For ScAlN2 (Pna2_1), we searched for the thickness of a film with (010) faces at which the electron affinity equals 1.730 eV to within 0.006 eV, using r2SCAN as implemented in VASP. The setting can take only the values 3.4, 6.8, 10.3 and 13.7 Å, and no other values were available for the calculations.

Starting at 13.7 Å, we obtain 1.714 eV. Because the first run was made at an extreme setting and its value came out too low, the search can move in one direction only. With 10.3 Å, the result is 1.728 eV. This value is close enough to the target of 1.730 eV, and no further runs are needed.